Setting the maximum atomic spin moment of Mn2Ni2N (Cmmm) by pressure

At which pressure does the maximum atomic spin moment of Mn2Ni2N (Cmmm) reach 2.72 μB, within 0.01 μB? Calculations with PBE in VASP answer this question. Only the following settings are available for the runs: 0, 3, 6 and 12 GPa.

The search begins at 12 GPa, which gives 2.61 μB.

Because the opening run already used the outermost setting and came out too low, the search could move in one direction only. The next run used 6 GPa, with the result 2.68 μB.

Drawing a straight line through the last two results puts the target near 2.6 GPa, so the next run is at 3 GPa. It gives 2.73 μB.

That is close enough to 2.72 μB, so the search stops after three runs.